The work function of 14 films with (010) faces that contain silicon is calculated one candidate after another with LDA in VASP, until one is within 0.050 eV of 3.959 eV.

The following table gives the mean nearest-neighbour distance of every candidate. These values come from earlier calculations.

<table>
<tr><th>candidate</th><th>crystal structure</th><th>film</th><th>mean nearest-neighbour distance (Å)</th></tr>
<tr><td>TaWSi(010)</td><td>–</td><td>9 Å, Ta at the surface</td><td>2.52</td></tr>
<tr><td>NiPtSi2(010)</td><td>Pmc2_1</td><td>17.2 Å</td><td>2.30</td></tr>
<tr><td>TiSi(010)</td><td>Cmmm</td><td>10.2 Å</td><td>2.60</td></tr>
<tr><td>TiCoNi2Si2(010)</td><td>Pmc2_1</td><td>13.7 Å</td><td>2.28</td></tr>
<tr><td>TiSiGe(010)</td><td>Fdd2</td><td>8.6 Å</td><td>2.54</td></tr>
<tr><td>HfTiSi2(010)</td><td>P2_1/m</td><td>7.3 Å</td><td>2.47</td></tr>
<tr><td>NiPdSiGe(010)</td><td>Pmc2_1</td><td>17.7 Å</td><td>2.33</td></tr>
<tr><td>Ti2AlSi3(010)</td><td>–</td><td>8 Å, Al at the surface</td><td>2.49</td></tr>
<tr><td>Hf2Ti3Si5(010)</td><td>–</td><td>10 Å, Hf at the surface</td><td>2.61</td></tr>
<tr><td>PdPtSi2(010)</td><td>Pmn2_1</td><td>16.6 Å</td><td>2.40</td></tr>
<tr><td>ZrTiSi4(010)</td><td>Pmmn</td><td>5.4 Å</td><td>2.49</td></tr>
<tr><td>CoNiSi2(010)</td><td>Pmn2_1</td><td>15.4 Å</td><td>2.24</td></tr>
<tr><td>Ti2Si3Ge(010)</td><td>–</td><td>8 Å, Ge at the surface</td><td>2.49</td></tr>
<tr><td>TiSi2(010)</td><td>Fddd</td><td>10.2 Å</td><td>2.49</td></tr>
</table>

For films with (010) faces that contain silicon, earlier results indicate that the work function is mostly smaller when the mean nearest-neighbour distance is larger. This rule guided the next choice.

Ti2AlSi3(010) is calculated first. Its work function is 4.541 eV. Because the result is too high, TiSi(010) is calculated next, as its mean nearest-neighbour distance of 2.60 Å is larger. It gives 3.936 eV. The search ends here, as this crystal fits the target. In total, two runs were made.